# Finding the share of Si replaced by Ge that gives ZrHfCo4Si4 (Cmmm) a target Poisson's ratio

Question: at which share of Si replaced by Ge does the Poisson's ratio of ZrHfCo4Si4 (Cmmm) reach 0.297, within 0.002? Calculations with MACE-MPA-0 in MACE answer it. Runs are available only at 25, 50, 75 and 100 %.

Run 1 at 100 % gives 0.328. The first run used the setting at the end of the range, and its value was too high. Only settings on one side remain. The next run uses 50 % and gives 0.297. This meets the target of 0.297. No further runs.